We ask at which strain along [1-100] under uniaxial stress the uniaxial stress of ZrSnSe2S2 (P3m1) reaches 2.28 GPa, within 0.20 GPa. LDA calculations in CP2K answer this. Calculations are available only at -2, -1, +1 and +2 %.

At -1 %, the result is -1.24 GPa. Because more stretching needs more tensile stress, a result that is too low points to +1 %. That setting gives 1.20 GPa.

Drawing a straight line through the last two results points to about +1.9 %. At the nearest setting, +2 %, the result is 2.36 GPa. The result lies within the tolerance. The search ends after three runs.

The following table gives every run in sequence.

```
strain (%),uniaxial stress (GPa)
-1,-1.24
1,1.20
2,2.36
```